**Finding the biaxial strain in the (100) plane at which MgZn2O3 (I-4m2) reaches a wanted volume per atom**

We look for the biaxial strain in the (100) plane at which MgZn2O3 (I-4m2) has a volume per atom of 11.87 Å³ (to within 0.01 Å³), using PET-MAD-S 1.6 in UPET 0.3.1. Runs can be performed at -0.5, 0, +0.5 and +1 %, but not at any intermediate setting.

The first calculation, at -0.5 %, yields 11.74 Å³. Given that stretching a crystal usually gives it more volume, we step from a result that is too low to 0 %. There we find 11.80 Å³. The last two runs suggest, on a straight line, a setting of about +0.58 %. We use +0.5 % and get 11.87 Å³. This matches the target of 11.87 Å³ within the tolerance, so the search ends.

Below is a summary of every run so far, listed in the order they were done.

| strain (%) | volume per atom (Å³) |
|---|---|
| -0.5 | 11.74 |
| 0 | 11.80 |
| 0.5 | 11.87 |